For Bi2Te3 (single layer), the biaxial strain in its plane is varied until the ionisation energy is within 0.01 eV of 5.53 eV. The runs use PBE+D3 in Quantum ESPRESSO. Only the following settings can be computed: -1, 0, +1 and +2 %.

The first run, at 0 %, gives 5.44 eV. A second run at +1 % is needed to establish the direction, since the first value is too low. It gives 5.48 eV. A straight line through the last two runs reaches the target at about +2.2 %. The nearest available setting is +2 %, which gives 5.53 eV. The result lies close enough to the target of 5.53 eV, so no further run is needed.